## Exercise: matching an elastic constant C44 within a set of crystals of space group R3 that contain oxygen

Problem: which of 11 crystals of space group R3 that contain oxygen has an elastic constant C44 of 42.81 GPa, within 1.00 GPa? The elastic constant C44 is calculated for one candidate at a time with SevenNet-0 in SevenNet 0.13.0. Before starting, we collect the volume per atom of each candidate from earlier calculations in a table.

\begin{tabular}{lr}
\hline
candidate & volume per atom (Å³) \\
\hline
Cd2GeSnO6 & 12.7 \\
Mg2TiSiO6 & 9.8 \\
Mg2ZrTiO6 & 11.2 \\
Al3BiO6 & 10.2 \\
LaLuYAlO6 & 13.6 \\
Sc2GaInO6 & 11.8 \\
LiInSn2O6 & 12.4 \\
Mg2HfSiO6 & 10.3 \\
MgHfZnSnO6 & 11.7 \\
LaLu2AlO6 & 13.3 \\
Mg2ZrSiO6 & 10.4 \\
\hline
\end{tabular}

Since earlier results for crystals of space group R3 that contain oxygen show that a larger volume per atom mostly comes with a lower elastic constant C44, the volume per atom serves as a guide.

We begin with Al3BiO6 and obtain 70.86 GPa.

Too high, then. Next is LiInSn2O6, whose volume per atom of 12.4 Å³ is larger, and it yields 43.40 GPa.

Since this crystal meets the target, the search is complete after two runs.